At which biaxial strain in its plane does the film height of VSeS (single layer) come to 3.06 Å, within 0.01 Å? Calculations with SevenNet-0 in SevenNet answer this. The available settings are limited to -0.5, 0, +0.5 and +1 %, and no runs are possible between or beyond them.

The search begins at 0 %. The result is 3.09 Å. The value is above the target. With only one run it is not yet clear which direction lowers it, so the next run is at +0.5 %, which gives 3.06 Å. The run at +0.5 %, with 3.06 Å, meets the target of 3.06 Å. This took two runs in total.